### The density of RbYS2 (R-3m) as a function of biaxial strain in the (11-20) plane: work so far

We want to find the biaxial strain in the (11-20) plane at which the density of RbYS2 (R-3m) comes to 3.813 g/cm³, to within 0.010 g/cm³, using PET-OMAD-S calculations in UPET 0.3.1. The available settings are -2, -1, 0, +1 and +2 %, and any answer must come from this list.

A first run at 0 % yields 3.752 g/cm³. Our current value was too low. Physics helps here: stretching a crystal usually lowers its density. That fixes the side of the next setting, -2 %, and the run there gave 3.859 g/cm³. Taking a straight line through the last two runs, we expect the target near -1.1 %. The run at -1 %, the nearest setting available, gives 3.806 g/cm³. That meets the target of 3.813 g/cm³ within the tolerance, which ends the search after three runs.